The task is to find the biaxial strain in the (0001) plane at which the mean nearest-neighbour distance of ZrRuSi (P-62m) reaches 2.5601 Å, within 0.0005 Å. PET-OMAD-S calculations in UPET provide the answer. The setup permits calculations at -3, -2, -1 and 0 % and at no other settings.

The search begins at 0 %, which gives 2.5613 Å.

The current result is too high, and stretching a crystal usually moves its atoms apart. The search therefore tries -2 % next and obtains 2.5533 Å.

Since the results at -2 % and 0 % bracket the target, we try -1 %, which lies in between, and get 2.5587 Å.

The available settings do not include one that hits the target. Settings -1 % and 0 % are adjacent and their results enclose 2.5601 Å, but both miss the tolerance. Setting 0 % gives the closer value, 2.5613 Å. A straight line through the two results crosses the target at about -0.5 %.

All runs described so far appear in the table below in the order they were made.

```
strain (%)  mean nearest-neighbour distance (Å)
0                                        2.5613
-2                                       2.5533
-1                                       2.5587
```